# Lattice parameter b of MoAs2 (C2/m) as a function of share of Mo replaced by Ta

For MoAs2 (C2/m), the share of Mo replaced by Ta is to be found at which the lattice parameter b equals 3.297 Å to within 0.002 Å. The question is answered by calculations with PET-OMAD-S, using UPET. No settings other than 0, 8.33, 16.67 and 25 % were considered in the calculations.

First, a run at 16.67 % is performed, giving 3.283 Å.

The result lies below the target. To find the direction, a second run is performed at 25 %, which yields 3.296 Å.

With 3.296 Å at 25 %, the target is reached. The search required two runs.